Setting the formation energy of TaNbN2 (C2) by adjusting the share of N replaced by C

The task is to find the share of N replaced by C that brings the formation energy of TaNbN2 (C2) to -0.3358 eV/atom within 0.0500 eV/atom. I use PET-OMat-S in UPET for each run. I can only carry out calculations at 0, 33.3, 66.7, 83.3 and 100 % and at no other setting.

The first run, at 66.7 %, gives -0.5075 eV/atom. The value is below the target. To learn which direction raises it, I run a second point at 100 % and get -0.1538 eV/atom. I draw a straight line through the last two results. It meets the target near 83 %, so I run at 83.3 %, the closest setting, and get -0.3411 eV/atom. I am now within the tolerance of the target and stop after three runs.